## Finding the pressure that gives Mg2C3 (Pnnm) the lattice parameter b we want

The question here is simple: which pressure gives Mg2C3 (Pnnm) a lattice parameter b of 6.309 Å, to within 0.010 Å? We answer it step by step with r2SCAN+rVV10 calculations in VASP 6.6.1. Only the following settings are available for the runs: 0, 3, 6 and 12 GPa.

We begin at 0 GPa, which gives 6.375 Å.

At the moment the value is too high. It helps to recall that pressure usually shortens the lattice parameters. Following this, we choose 3 GPa, and the result is 6.310 Å.

This is within the tolerance, so the search ends here.